Target: volume per atom of CuSbS2 (R3m) equal to 22.2 Å³ within 0.2 Å³, varying pressure. Method SevenNet-0, code SevenNet. The setting can only take the values 0, 2, 4 and 8 GPa.

At 0 GPa the result is 23.2 Å³. The last value is too high, and pressure lowers the volume per atom. The next setting is therefore 2 GPa, with a result of 22.1 Å³. That is close enough to 22.2 Å³ to be within the tolerance, so no further runs are needed. If exactly 22.2 Å³ is wanted, interpolating the runs gives roughly 1.82 GPa.